For Cu2HgGeS4 (I-42m) we search for the strain along [100] under uniaxial stress that gives a uniaxial stress of -0.72 GPa within 0.10 GPa. Each run is an r2SCAN calculation in the unnamed code. Runs are possible only at -2, -1, +1 and +2 %.

Starting point: -1 %, which gives -0.50 GPa.

The current result is too high. It helps to recall that more stretching needs more tensile stress. Following that, we moved to -2 %, with a result of -0.98 GPa. Between the neighbouring settings -2 % and -1 % the result passes through -0.72 GPa, but neither run lands within the tolerance. The nearest is -1 % with -0.50 GPa. A straight line between the two results puts the crossing at about -1.5 %. No setting is found.